I want the maximum atomic spin moment of MnFeNi6 (P4/mmm) to come to 3.296 μB, within 0.007 μB, and I search for the biaxial strain in the (110) plane that achieves this with PBEsol calculations in VASP. You can choose among 0, +1.2, +2.4 and +3.6 %, since these are the settings at which runs can be done.

Starting at 0 %, I obtain 3.211 μB. Too low on the first run, at a setting that cannot be pushed further: so the remaining candidates all lie on one side. The next run uses +2.4 % and gives 3.276 μB. The linear estimate from the last two runs is about +3.1 %. I use +3.6 %, the nearest available setting, which gives 3.310 μB. The target of 3.296 μB falls between the results of the neighbouring settings +2.4 % and +3.6 %, and neither lies within the tolerance. So I end without a match and note +3.6 % as the closest, with 3.310 μB. Drawing a straight line between the two results, I estimate about +3.1 %.